### Control of the minimum direct gap of AlGaIn2O6 (R3) by strain along [11-20] under uniaxial stress

We searched for the strain along [11-20] under uniaxial stress at which the minimum direct gap of AlGaIn2O6 (R3) equals 2.085 eV to within 0.009 eV. All runs used PBEsol as implemented in Quantum ESPRESSO 7.5. No setting other than -3, -1.5, 0, +1.5 and +3 % is accessible to the calculations.

We started at +3 % and obtained 2.006 eV. Starting at the limit of the range, the first run gave too low a value. The remaining settings all lie on one side of it. Of these, +1.5 % comes next. Its run gives 2.089 eV.

This meets the tolerance. In total, the search required two runs. Between the runs, the value of 2.085 eV would be reached at roughly +1.57 %.